### Finding the biaxial strain in the (110) plane for a target mean nearest-neighbour distance in La4Rh3 (I-43d)

At which biaxial strain in the (110) plane does the mean nearest-neighbour distance of La4Rh3 (I-43d) come to 2.856 Å, within 0.001 Å? This is answered with calculations in GPAW 26.7.0, using r2SCAN. Calculations are available only at 0, +0.5, +1 and +1.5 %.

We begin with a run at 0 %. This gives 2.861 Å.

With the starting setting at the edge of what is available and its result above the target, the search can only proceed in one direction. It moves to +1 %, where the calculation returns 2.851 Å.

A linear estimate from the last two runs puts the target near +0.50 %. The closest setting that can be used is +0.5 %. The run there gives 2.856 Å.

The result falls inside the tolerance. The search is complete.